**Tuning the band gap of Mo2Te3Se (P3m1) by strain along [0001] under uniaxial stress**

We searched for the strain along [0001] under uniaxial stress that brought the band gap of Mo2Te3Se (P3m1) to 0.490 eV, to within 0.010 eV, using PBE+rVV10L calculations in VASP. The atomic positions and cells came from an earlier relaxation with rVV10. Only a fixed set of settings was available for the simulations: -2, -1, 0, +1 and +2 %.

The initial run was made at 0 % and gave 0.550 eV. That was too high, and a single run could not show which way to go, so a second run followed at +2 %. It gave 0.653 eV. A straight line through the last two runs reached the target at about −1.2 %. The nearest available setting was −1 %, which gave 0.490 eV. This matched 0.490 eV closely enough, and the search was complete.